Search for the pressure that brings the transverse speed of sound of ZrCo2Si2 (I4/mmm) to 4.36 km/s, within 0.02 km/s. The values are calculated with PBEsol in VASP. Runs can be made only at 0, 5, 10, 15 and 20 GPa. Settings in between cannot be run.

First run: 0 GPa, giving 4.19 km/s. A value that is too low at an end setting leaves one direction open. The search takes that direction. 10 GPa gives 4.37 km/s. The target was 4.36 km/s. This result is within the tolerance, so the search ends.